The goal is a surface energy of 0.544 J/m² for CoPdSeO (R3m), within 0.010 J/m². We look for the thickness of a film with (11-20) faces that gives it. The runs use PBE in GPAW 26.7.0. There are runs at 4.8, 6.3, 7.9 and 9.5 Å. Those are the only settings we can use.

Start with 9.5 Å. The value comes out at 0.339 J/m².

At the extreme setting used first, the computed value is too low. The remaining settings lie on a single side, and 6.3 Å is taken next. It gives 0.539 J/m².

That result falls inside the tolerance. The search ends here, with two runs in total.